The task was to find the biaxial strain in the (001) plane that brought the in-plane stress of AlGaIn2O6 (Cm) to -3.30 GPa, within 0.50 GPa. Each run was a SevenNet-l3i5+D3(BJ) calculation done in SevenNet. We could only run calculations at -2, -1, +1 and +2 %, so we limited the search to these settings.

As a starting point we chose +1 %. The result was 2.30 GPa.

At this point the value was too high. We knew that more stretching needs more tensile stress, so we chose -1 % as the next setting, on the side that this pointed to. It gave -2.43 GPa.

We had moved the right way but not far enough. The next run, further on at -2 %, gave -4.90 GPa.

We had run out of settings to try. The two neighbouring settings -2 % and -1 % bracketed the target of -3.30 GPa, yet both missed the tolerance. Of the two, -1 % came closer, giving -2.43 GPa. A linear estimate between them put the target at roughly -1.4 %.

To review the procedure, the table below shows every run in the order in which it was performed.

```
strain (%)	in-plane stress (GPa)
1	2.30
-1	-2.43
-2	-4.90
```